**Finding the strain along [100] under uniaxial stress that gives ZnFe6Si (P2/m) a chosen density**

Calculations with PBE, run in VASP, can tell us at which strain along [100] under uniaxial stress the density of ZnFe6Si (P2/m) comes to 7.58 g/cm³, within a tolerance of 0.01 g/cm³. It helps to keep in mind that the calculations cover just -1.6, -0.8, 0, +0.8 and +1.6 %, and nothing beyond these settings.

A first calculation at 0 % yields 7.54 g/cm³. It is known that stretching a crystal usually lowers its density. Because the result obtained so far is too low, the next run uses -0.8 %, and it yields 7.58 g/cm³. With 7.58 g/cm³ at -0.8 %, the 7.58 g/cm³ target is met after two runs.